The aim is to find the pressure at which the lattice parameter c of W5MoN6 (P-6m2) equals 17.255 Å, within a tolerance of 0.020 Å. The calculations use PBE in VASP. The set of settings at which calculations were possible is limited to 0, 5, 10 and 20 GPa.

At 5 GPa, the initial run yields 17.357 Å. At this stage the result is too high. It is known that pressure usually shortens the lattice parameters, and the search therefore moves to 10 GPa. This setting gives 17.299 Å. The direction was correct but the step too small. A further run at 20 GPa yields 17.193 Å. No setting satisfies the requirement. The target, 17.255 Å, falls between the results obtained with the neighbouring settings 10 GPa and 20 GPa, and neither is within the tolerance. Setting 10 GPa comes nearest, with 17.299 Å. Interpolating linearly between the two gives approximately 14.2 GPa.